Which biaxial strain in the (110) plane brings the mean nearest-neighbour distance of Mn4N (Pm-3m) to 1.9755 Å, within 0.0010 Å? LDA calculations in the unnamed code give the answer. Runs are possible only at -1.5, 0, +1.5 and +3 %.

At 0 %, the first run gives 1.9715 Å. The value so far is too low. Since stretching a crystal usually moves its atoms apart, the next run uses +1.5 %, which gives 1.9756 Å. This is within tolerance of the target, so the search ends. Exactly 1.9755 Å would lie at about +1.46 %, interpolated between runs.